A crystal with a density of 3.8 g/cm³ within 0.2 g/cm³ is sought among 13 crystals of three elements. The calculations, performed one candidate at a time, employ rev-vdW-DF2 in VASP 6.6.1. Known values of mean atomic mass for the candidates are given below.

```json
[
  {"candidate": "Sb4Te5Se", "structure": "Cm", "mean atomic mass (u)": 120.40},
  {"candidate": "Ga2BiBr", "structure": "R3m", "mean atomic mass (u)": 107.08},
  {"candidate": "GeSeS", "structure": "P6_3mc", "mean atomic mass (u)": 61.22},
  {"candidate": "GaBAs2", "structure": "P-6m2", "mean atomic mass (u)": 57.59},
  {"candidate": "Sn8TeS7", "structure": "Cm", "mean atomic mass (u)": 81.36},
  {"candidate": "FeCoSe2", "structure": "P-4m2", "mean atomic mass (u)": 68.18},
  {"candidate": "MgZrO3", "structure": "P4mm", "mean atomic mass (u)": 32.71},
  {"candidate": "Li2Ni3F8", "structure": "R-3m", "mean atomic mass (u)": 26.30},
  {"candidate": "BiSI", "structure": "Pnma", "mean atomic mass (u)": 122.65},
  {"candidate": "ZrMoN2", "structure": "P-3m1", "mean atomic mass (u)": 53.80},
  {"candidate": "Ge2Sb2O5", "structure": "P-3m1", "mean atomic mass (u)": 52.09},
  {"candidate": "SiGe5Sn4", "structure": "Imm2", "mean atomic mass (u)": 86.61},
  {"candidate": "WAsBr", "structure": "P-6m2", "mean atomic mass (u)": 112.89}
]
```

As earlier results for crystals of three elements show, candidates whose mean atomic mass is higher usually have a density that is higher as well. The search is steered by this trend.

Calculation of the density of FeCoSe2, the first candidate, gives 6.3 g/cm³. The value lies above the target. The next candidate, Li2Ni3F8, has a lower mean atomic mass of 26.30 u and gives 3.9 g/cm³. Its result meets the target of 3.8 g/cm³, so this is the crystal that was looked for.